### Finding the thickness of a film with (11-20) faces that gives YCd2 (P6/mmm) a desired surface energy

The question here is at which thickness of a film with (11-20) faces the surface energy of YCd2 (P6/mmm) reaches 0.927 J/m², within 0.002 J/m². Calculations with PET-OMat-S in UPET 0.3.1 are used to answer it. Calculations are available only at the following settings: 5, 7.4, 9.9 and 12.4 Å.

Starting at 12.4 Å, the result is 0.930 J/m². Starting at the limit of the range, the first run gave too high a value. The remaining settings all lie on one side of it. Of these, 9.9 Å comes next. Its run gives 0.926 J/m². With that, the target is met within the tolerance, and the search ends.